### Which pressure gives CeNiSn (P6_3/mmc) the lattice parameter a we want

At what pressure does CeNiSn (P6_3/mmc) reach a lattice parameter a of 4.4991 Å, to within 0.0005 Å? I run PET-OMat-S calculations in UPET 0.3.1 to answer that. The available runs cover 0, 0.5, 1 and 1.5 GPa, with nothing in between.

The first run, at 0.5 GPa, gives 4.4954 Å. The value so far is too low. Since pressure usually shortens the lattice parameters, I move to 0 GPa, which gives 4.4988 Å. That is within the tolerance, and the search stops here.